The question is which of 11 crystals of space group P2_1/m has a density of 5.6 g/cm³, within 0.1 g/cm³. I calculate the density with PET-MAD-S 1.6+D3(BJ) in UPET, one candidate at a time. The table below lists the mean atomic mass of each candidate, which is already known.

```
candidate  mean atomic mass (u)
Si2GeN4                      26
ZrS3                         47
HfSiGeN4                     48
SnSeS                        77
CdBiClO2                     78
HfS3                         69
InB3P2N2                     30
Hf2GeN4                      69
TiS3                         36
HfTiN2Cl2                    54
Ge2SnN4                      46
```

I let earlier results for crystals of space group P2_1/m guide the choice. In those, the density is mostly higher where the mean atomic mass is higher.

1. The first candidate is TiS3, with a density of 3.2 g/cm³.
2. Since the result lies below the target, I pick HfS3, whose mean atomic mass is higher at 69 u. It gives 5.6 g/cm³.

With 5.6 g/cm³, HfS3 meets the target. That takes two runs.